# Tuning the mean nearest-neighbour distance of Mn3ZnO7 (R-3) through the biaxial strain in the (0001) plane

We ask at which biaxial strain in the (0001) plane the mean nearest-neighbour distance of Mn3ZnO7 (R-3) reaches 1.8668 Å within 0.0010 Å, and answer this with PBEsol calculations in Quantum ESPRESSO. We compute this quantity only at -2, -1, 0, +1 and +2 %.

We start at 0 % and obtain 1.8741 Å. Because stretching a crystal usually moves its atoms apart and the present value is too high, we choose -1 % as the next setting. It gives 1.8674 Å. With this value inside the tolerance around the target of 1.8668 Å, the search concludes.